To determine which of 15 crystals of three elements has a minimum direct gap of 4.7 eV (tolerance 0.2 eV), successive G0W0@r2SCAN calculations were performed in VASP 6.6.1, one candidate at a time. The crystal structures used in these calculations had previously been relaxed with HSE06+D3.

The following table gives the known mean atomic mass of each candidate.

```
candidate  structure  mean atomic mass (u)
Mo4Se7S          R3m                  80.7
CSO              R3m                  20.0
Al2TeSe        P-6m2                  65.1
GaHgCl4          P-1                  68.7
InSiTe3        P-31m                 105.1
AgCN             R3m                  44.6
CaCl2O4         Ccce                  25.0
La2Te2S         R-3m                 113.0
AlIn2Se3          P1                  82.3
GaBN2          P-6m2                  27.1
AlSbCl6         C2/m                  45.2
Bi2Te2S         R-3m                 141.0
H12C11S          P-1                   7.3
AlSbBr6         C2/m                  78.5
Sn4TeS7         P3m1                  68.9
```

For crystals of three elements, previous calculations indicate that those with a higher mean atomic mass mostly have a smaller minimum direct gap, and the next candidate was chosen on this basis.

The first candidate, Al2TeSe, gave a minimum direct gap of 2.6 eV. To raise the value, a candidate with a lower mean atomic mass was selected. GaBN2, with 27.1 u, gave 3.4 eV. Since the value was too low, H12C11S was calculated next, its mean atomic mass of 7.3 u being lower. The result was 4.6 eV. As the value lies within the tolerance, this is the crystal sought, found after three runs.